The band gap of 9 crystals of space group I4_1/amd is computed candidate by candidate at the LDA level in GPAW until a value of 2.962 eV within 0.200 eV is obtained.

The following table lists the candidates together with their mean nearest-neighbour distance, taken from earlier calculations.

| candidate | mean nearest-neighbour distance (Å) |
|---|---|
| LiAg | 2.7275 |
| LaVO4 | 1.8134 |
| GeO2 | 1.8702 |
| LiScO2 | 2.0742 |
| Si | 2.4708 |
| SnO2 | 2.0362 |
| In | 2.9852 |
| SiO2 | 1.7604 |
| ZrSiO4 | 1.7070 |

In previous results for crystals of space group I4_1/amd, the mean nearest-neighbour distance and the band gap tend to move in opposite directions, so a larger mean nearest-neighbour distance is taken to indicate a smaller band gap when candidates are selected.

For SnO2, chosen as the starting candidate, the band gap is found to be 1.856 eV.

The result lies below the target, and the next candidate is therefore LaVO4, whose mean nearest-neighbour distance is smaller at 1.8134 Å. A value of 3.049 eV is obtained.

This crystal is therefore the one sought, and the search was ended after two runs.